The aim was to find the biaxial strain in the (100) plane for which Cr3B4 (Immm) has a mean nearest-neighbour distance of 1.93 Å, to a tolerance of 0.01 Å. Calculations were carried out with PBEsol in VASP. Runs are available at 0, +1.5, +3 and +4.5 % and at no other settings.

At 0 %, the initial run gave a value of 1.91 Å.

It is known that stretching a crystal usually moves its atoms apart. With the current value too low, the search moved to +1.5 %, where the result was 1.93 Å.

The result is within the tolerance, and no further runs were needed. In total the search took two runs.